At what pressure is the lattice parameter a of Zr2Hf5N7 (C2/m) equal to 13.80 Å, within 0.01 Å? PET-OMAD-S calculations in UPET give the answer. Calculations can be done at 0, 3, 6 and 9 GPa and at no other setting.

The search starts at 0 GPa, with a result of 13.90 Å. The current value is too high. It is known that pressure usually shortens the lattice parameters. This points to 6 GPa, and the run there gives 13.80 Å. The result lies within the tolerance, so no further run is needed.